We have 10 point defects in crystals that contain hafnium. We look for one with a defect formation energy of 6.785 eV, within 0.200 eV. Each candidate is calculated separately with PBEsol, using the unnamed code. From earlier calculations, each candidate has a known maximum shift of a host atom. The table gives them.

```
candidate    crystal structure                                             defect  max. shift of a host atom (Å)
Th3HfPd12                P-3m1         Th vacancy (site 1 of 2), cell of 31 atoms                           0.24
Hf3Nb5N8                  Pmm2         Nb vacancy (site 3 of 4), cell of 31 atoms                           0.10
ZrHf2NbN4                 Cmmm                   C interstitial, cell of 33 atoms                           0.28
ZrHf2Te2S4                   –         Zr-on-Hf antisite, sheet, cell of 36 atoms                           0.02
ZrHf2Sn3N8                  P1  Zr-on-Sn antisite (site 2 of 3), cell of 28 atoms                           0.05
Ca4ZrHf3S12                 Pm        S vacancy (site 10 of 12), cell of 39 atoms                           0.43
HfTa4C5                   R-3m          C vacancy (site 1 of 3), cell of 39 atoms                           0.07
Hf2AlN                P6_3/mmc                   N interstitial, cell of 33 atoms                           0.12
ZrHf2Ni4Sb4              I-42m                       Ni vacancy, cell of 32 atoms                           0.15
HfTa2Nb3N6                Amm2  Nb-on-Ta antisite (site 2 of 2), cell of 24 atoms                           0.02
```

Among point defects in crystals that contain hafnium, a larger maximum shift of a host atom mostly goes with a higher defect formation energy. This is known from earlier results, and it guides our choice. The search begins with the Nb vacancy in Hf3Nb5N8, which gives 2.135 eV. The result lies below the target. So we turn to the C interstitial in ZrHf2NbN4, which has a larger maximum shift of a host atom of 0.28 Å. Its value is 6.922 eV. This crystal is the one we were looking for.